**Finding the biaxial strain in the (0001) plane at which In4CdP4S (R3m) reaches a target minimum direct gap**

In this section I look for the biaxial strain in the (0001) plane that brings the minimum direct gap of In4CdP4S (R3m) to 0.41 eV, within 0.01 eV, with calculations done in Quantum ESPRESSO 7.5 at the PBEsol level. Only the settings -1, 0, +1 and +2 % were available for the runs.

At 0 %, the first calculation gives 0.44 eV. Since the value is too high and a single run cannot tell which direction to move in, a second run at +1 % was needed, and it gives 0.41 eV. This value is sufficiently close to the target, and so no further runs were needed.